Searching hafnium-doped crystals that contain oxygen for a target change in volume per atom

The target is a change in volume per atom of 3.2 %, within 0.2 %. There are 12 hafnium-doped crystals that contain oxygen to choose from. Candidates are calculated one by one, using PBEsol in VASP.

The distance to the site's neighbours of every candidate is known from earlier calculations. Here they are.

```
candidate   crystal structure                      defect  mean distance to neighbours (Å)
Li2NbAsO6                  R3  Hf-doped, cell of 40 atoms                           2.0702
Sc2AlGaO6                  R3  Hf-doped, cell of 40 atoms                           2.0861
BaZrO3       cubic perovskite  Hf-doped, cell of 40 atoms                           2.0810
Ce2YO3                  P-3m1  Hf-doped, cell of 24 atoms                           2.1984
YNbO4                    P2_1  Hf-doped, cell of 24 atoms                           2.1505
Li2NbBiO6                 R-3  Hf-doped, cell of 40 atoms                           2.0545
LaTaO4                 Cmc2_1  Hf-doped, cell of 24 atoms                           2.0553
BaSr2Ti3O9              P-3m1  Hf-doped, cell of 30 atoms                           2.0438
La2TiZnO6                 R-3  Hf-doped, cell of 30 atoms                           2.0647
ZnO                  wurtzite  Hf-doped, cell of 36 atoms                           1.9682
ZrCdO3                    R3c  Hf-doped, cell of 30 atoms                           2.0863
Y2Ge2O7                  C2/m  Hf-doped, cell of 33 atoms                           2.0769
```

The choice is guided by earlier results. In hafnium-doped crystals that contain oxygen, the distance to the site's neighbours and the change in volume per atom mostly move in opposite directions. A larger distance to the site's neighbours points to a smaller change in volume per atom.

1. Start with Hf-doped BaZrO3. The calculation gives −0.3 %.
2. The value is too low. The next crystal, Hf-doped ZnO, has a smaller distance to the site's neighbours: 1.9682 Å. It gives 3.2 %.

The value lies within the tolerance. The crystal we wanted has been found.